I wanted one of 11 films that contain phosphorus with an ionisation energy of 5.8 eV, within 0.1 eV. The candidates were calculated one by one with r2SCAN in GPAW 26.7.0.

From earlier calculations we already know the band gap of every candidate:

| candidate | crystal structure | film | band gap (eV) |
|---|---|---|---|
| Cd2PI(11-20) | P3m1 | 4.3 Å | 2.537 |
| Al2In3As3P2(010) | Cm | 8.3 Å | 1.639 |
| In2AsP(11-20) | R3m | 4.2 Å | 1.970 |
| BaCd2P2(10-11) | P-3m1 | 6.9 Å | 1.435 |
| BPS4(100) | I-4 | 7.9 Å | 2.250 |
| AlTlAsP(11-20) | P3m1 | 8.2 Å | 1.242 |
| In5Sb3P2(100) | Imm2 | 6.6 Å | 0.614 |
| Sr3P4(010) | Fdd2 | 8.6 Å | 1.254 |
| Ba2PCl(11-20) | R-3m | 6.9 Å | 0.837 |
| Al2InPN2(11-20) | P3m1 | 5.2 Å | 0.810 |
| OsP2(010) | Pnnm | 14.7 Å | 0.758 |

The earlier results for films that contain phosphorus point to a trend: a larger band gap mostly goes along with a higher ionisation energy. That's what guides the choice here. First up: In5Sb3P2(100), with an ionisation energy of 5.0 eV. The value falls short, so the search moves to a larger band gap. AlTlAsP(11-20), with 1.242 eV, comes out at 5.4 eV. Going by a straight line through the last two results, the target sits at roughly 1.870 eV in band gap. Next is In2AsP(11-20) (1.970 eV), the closest match left, at 5.5 eV. That's below the target. Next is BPS4(100), whose band gap is larger at 2.250 eV, and it gives 5.8 eV. BPS4(100) meets the target with 5.8 eV, against 5.8 eV, after four runs.